**Selection among crystals that contain tin by mean nearest-neighbour distance**

A crystal is sought among 9 crystals that contain tin whose mean nearest-neighbour distance lies within 0.0100 Å of 2.7137 Å. The candidates are calculated in turn with PBE+D3(BJ), run in VASP 6.6.1. The mean atomic mass of each candidate is known beforehand. The values are:

| candidate | structure | mean atomic mass (u) |
|---|---|---|
| SnTeS | Pm | 93 |
| GeSnSe4 | C2 | 85 |
| ZrSn2Se5S | P3m1 | 84 |
| Sn4Te3Se5 | Cm | 104 |
| TaWSn2S8 | P3m1 | 72 |
| Sn4TeSe6S | Pm | 92 |
| Mo3SnSe3S5 | P3m1 | 67 |
| ZnSn7O8 | I4mm | 64 |
| BaSnSeO2 | P4/mmm | 73 |

Earlier results for crystals that contain tin show that those with a higher mean atomic mass mostly have a larger mean nearest-neighbour distance. This guides the choice of candidates. First, Mo3SnSe3S5 is calculated, with a mean nearest-neighbour distance of 2.4912 Å. The last value is too low. Choosing a higher mean atomic mass leads to GeSnSe4, with a mean atomic mass of 85 u, which gives 2.6290 Å. Linear estimate from the last two results: the target should lie at a mean atomic mass near 96 u. The closest remaining candidate is SnTeS, with 93 u. Its result is 2.7267 Å. The last two points, taken on a straight line, give about 92 u as the mean atomic mass for the target. The nearest remaining crystal is Sn4TeSe6S, at 92 u, and it yields 2.7200 Å. The search ends here after four runs: this crystal meets the target.